Here the biaxial strain in the (0001) plane is varied until the mean nearest-neighbour distance of NbWSeS3 (P3m1) lies within 0.0010 Å of 2.4584 Å. Every run uses PBE+D3(BJ) and the program GPAW. Runs are available at -2, -1, 0, +1 and +2 % only, so the answer must be sought among these settings.

The opening run is made at -1 %, and it returns 2.4491 Å. Our value is too low at this stage. Since stretching a crystal usually moves its atoms apart, the next setting to try is +1 %, and it gives 2.4624 Å. A linear estimate from the last two runs puts the target at roughly +0.4 %. The nearest setting we can use is 0 %, and there the result is 2.4555 Å. No available setting meets the tolerance. The target, 2.4584 Å, falls between the results at the neighbouring settings 0 % and +1 %, and the nearer of them is 0 %, giving 2.4555 Å. Interpolating linearly between the two, we would reach the target at roughly +0.4 %.